To find at which share of Ti replaced by Zr the maximum zone-centre vibration frequency of TiB2 (P6/mmm) comes to 780.81 cm⁻¹, within 10.00 cm⁻¹, we ran calculations with PET-OMAD-S in UPET 0.3.1. Runs are possible at 0, 33.3, 66.7 and 100 % and at no other setting.

Starting at 33.3 %, the calculation gives 877.53 cm⁻¹. That is above the target, but one point does not tell which way to go. A run at 66.7 % gives 809.36 cm⁻¹. Going the same way, further than before, the run at 100 % gives 739.54 cm⁻¹. Since 66.7 % and 100 % are adjacent settings and their results enclose 780.81 cm⁻¹ without meeting the tolerance, no setting satisfies the search. The nearest result, 809.36 cm⁻¹, belongs to 66.7 %. Linear interpolation between the two results suggests about 80 % for 780.81 cm⁻¹.